Using Quantum ESPRESSO with PBE, we search for the biaxial strain in its plane at which the film height of ZrTe2 (single layer) equals 3.362 Å to within 0.010 Å. Keep in mind that runs are possible at 0, +1.5, +3 and +6 % and at no other settings.

We start with 0 % and obtain 3.596 Å. Too high at the first, end-of-range setting. That leaves settings on one side only. The next, +3 %, gives 3.482 Å.

A straight line through the last two runs reaches the target at about +6.2 %. The nearest setting available is +6 %, which gives 3.364 Å. This is within the tolerance, so the search ends here.

To close, the runs are set out below in the sequence in which they were done.

```
strain (%)  height (Å)
0                3.596
3                3.482
6                3.364
```